This section determines, by PBE calculations in GPAW, the share of N replaced by C that brings the density of TaNb4N5 (Amm2) to 9.18 g/cm³ within 0.03 g/cm³. Runs can be performed at 0, 40, 60, 80 and 100 %, and at no other setting.

The search begins at 60 %, where the value obtained is 9.09 g/cm³. Too low. With one point the direction is undetermined, so the next run is at 0 %: 9.50 g/cm³. From the last two runs a linear estimate gives about 47 %, so the next run is at 40 %, the nearest setting to it. It returns 9.24 g/cm³. Settings 40 % and 60 % are adjacent, and the target 9.18 g/cm³ falls between their results. Neither lies within the tolerance. Closest setting: 40 %, with 9.24 g/cm³. Estimated setting for the target, by linear interpolation: about 48 %.